PET-OMat-S+D3(BJ) calculations in UPET are used to find at which biaxial strain in the (001) plane the volume per atom of CdSiAs2 (I-42d) equals 24.342 Å³, within 0.020 Å³. Calculations can be carried out only at the following settings: 0, +1.5, +3 and +4.5 %.

The search starts at 0 %, which gives 23.838 Å³. Because stretching a crystal usually gives it more volume, a value that is too low indicates which side to search next. The choice is +1.5 %, giving 24.047 Å³. The last two runs, joined by a straight line, put the target near +3.6 %. +3 % is the closest available setting and gives 24.230 Å³. A straight line through the last two runs reaches the target at about +3.9 %. The nearest available setting is +4.5 %, which gives 24.332 Å³. After four runs, the search ends at +4.5 %, where the result of 24.332 Å³ meets the target of 24.342 Å³.